# Finding the strain along [1-100] under uniaxial stress that gives YAl2Si2 (P-3m1) a target mean nearest-neighbour distance

The target here is a mean nearest-neighbour distance of 2.586 Å for YAl2Si2 (P-3m1), accepted within 0.001 Å. Runs at different values of the strain along [1-100] under uniaxial stress are calculated with PBE in Quantum ESPRESSO 7.5 until one meets it. Calculations are possible at -1.2, 0, +1.2 and +2.4 %. Settings in between these values are not covered.

A first run is made at 0 %. It gives 2.600 Å.

Because stretching a crystal usually moves its atoms apart, and the value so far is too high, the workflow moves to -1.2 %. This run gives 2.586 Å.

That is close enough to the target of 2.586 Å, and the search stops after two runs.